Target: a lattice parameter b of 6.932 Å for Si5Ge3 (Amm2), within 0.060 Å. Setting varied: share of Ge replaced by C. Each run is calculated with PBEsol in GPAW. Runs are available only at the following settings: 0, 33.3, 66.7 and 100 %.

The search starts at 100 %, where the result is 6.638 Å.

Only settings on one side of the first run remain, since that run sat at the end of the range and fell below the target. Running 33.3 % gives 7.443 Å.

The linear estimate from the last two runs is about 76 %. The run at 66.7 %, the closest available setting, gives 6.953 Å.

This is within the tolerance of the target, and the search ends after three runs.